The aim was to find which of 11 crystals that contain silicon had a transverse speed of sound of 6.0 km/s, within 0.1 km/s. The transverse speed of sound was calculated for one candidate at a time with PET-OMat-S in UPET. The mean atomic mass of each candidate was already known and is listed below.

<table>
<tr><th>candidate</th><th>mean atomic mass (u)</th></tr>
<tr><td>Ni5Pd3Si2Ge6 (Pm)</td><td>69</td></tr>
<tr><td>Si4SnC5 (P3m1)</td><td>29</td></tr>
<tr><td>Y2Pd2SiTe (R3m)</td><td>91</td></tr>
<tr><td>Si2GeC2 (Cm)</td><td>31</td></tr>
<tr><td>AuSi (NiAs type)</td><td>113</td></tr>
<tr><td>Si3P4 (P6_3)</td><td>30</td></tr>
<tr><td>Co3Mo3Si2Ge2 (Pm)</td><td>67</td></tr>
<tr><td>Zn2SiSnP4 (I-4)</td><td>50</td></tr>
<tr><td>Si6Ge7Sn (R3)</td><td>57</td></tr>
<tr><td>NbW2Si5Sn (Cm)</td><td>80</td></tr>
<tr><td>FeCo2Si (Heusler)</td><td>50</td></tr>
</table>

Earlier results for crystals that contain silicon showed that those with a higher mean atomic mass mostly had a lower transverse speed of sound. This guided the choice of candidates.

The calculation for NbW2Si5Sn, taken first, gave 3.8 km/s.

Since the value fell short of the target, Si2GeC2, with its lower mean atomic mass of 31 u, was taken next, giving 5.4 km/s.

Being too low, the result pointed to a lower mean atomic mass. Si4SnC5 (29 u) was calculated next and gave 6.0 km/s.

This was the crystal that was sought, and the search stopped after three runs.